Finding the pressure that gives PbS (Cmcm) a chosen extinction coefficient at 193 nm

Using r2SCAN+rVV10 (shifted to the HSE06 gap) in VASP, we search for the pressure at which the extinction coefficient at 193 nm of PbS (Cmcm) equals 2.294, give or take 0.010. Calculations are available only at 0, 2, 4, 6 and 8 GPa, so the answer has to be one of these settings.

We begin at 0 GPa and obtain 2.091. Starting from the end of the range gave a value that was too low. That leaves settings on one side only. With 2 GPa the result is 2.165. Drawing a straight line through the last two results, we expect the target near 5.5 GPa. We therefore run at 6 GPa, the closest available setting, and obtain 2.257. The linear estimate from the last two runs is about 7.6 GPa. The nearest setting we can use is 8 GPa, giving 2.294. This lies within the tolerance, so 2.294 counts as reached after four runs in total.